Among 10 crystals that contain mercury, the one sought has a density of 8.24 g/cm³, allowing 0.20 g/cm³. Its density is obtained candidate by candidate with SevenNet-0 in SevenNet 0.13.0.

The table lists the candidates with their known mean atomic masses.

```
candidate        structure  mean atomic mass (u)
HgSe           zinc blende                   140
HgSbS2                R-3m                    97
Ag2HgGeSe2S2          Fmm2                    89
Ag5Hg4              I4/mmm                   149
LiHg3             P6_3/mmc                   152
Zn2BeHgTe4              C2                   106
Cd4HgO5               I4/m                    73
Cu2HgGeTe4           I-42m                   114
MgHgBi        half-Heusler                   145
LiHgPO4               Pnma                    43
```

In earlier results for crystals that contain mercury, crystals whose mean atomic mass is higher mostly had a higher density. The search follows this rule within the family.

The search opens with Cu2HgGeTe4, whose density comes out as 6.40 g/cm³. Since the result falls short of the target, MgHgBi follows, its mean atomic mass being higher at 145 u. The result is 8.32 g/cm³. Here the crystal that was looked for is found, and no further candidates are needed.